Searching among crystals that contain nickel for a crystal with a chosen net spin moment per atom

Among 15 crystals that contain nickel, one with a net spin moment per atom of 0.44 μB within 0.04 μB is sought. The calculations use rev-vdW-DF2 in VASP 6.6.1, one candidate at a time. Each candidate's mean nearest-neighbour distance, taken from earlier calculations, appears in the following table.

| candidate | mean nearest-neighbour distance (Å) |
|---|---|
| FeNiBr4 (C2/m) | 2.5562 |
| Li2Ni3F8 (R-3m) | 2.0089 |
| NiBr2 (CdI2 type) | 2.5335 |
| CrNiO4 (Amm2) | 1.8478 |
| FeNiI4 (C2/m) | 2.7474 |
| NiH12N6O4 (C2/m) | 1.1357 |
| NiBr3 (R-3) | 2.4402 |
| CoNiI4 (C2/m) | 2.6599 |
| FeNi (WC type) | 2.4887 |
| MnNiS2 (R3m) | 2.1996 |
| NiPt3 (Cu3Au type) | 2.7266 |
| NiPS3 (C2/m) | 2.1240 |
| MnNiSb2S6 (C2) | 2.3653 |
| Co3Ni2Ag (P-3m1) | 2.4696 |
| NiSnP2Se6 (C2) | 2.3497 |

The choice of candidates draws on earlier results for crystals that contain nickel, in which those with a larger mean nearest-neighbour distance mostly show a larger net spin moment per atom.

The first candidate is MnNiS2, with a net spin moment per atom of 0.58 μB. Too high. Next is Li2Ni3F8, whose mean nearest-neighbour distance of 2.0089 Å is smaller, with a result of 0.46 μB. The search is complete after two runs, since this crystal meets the target.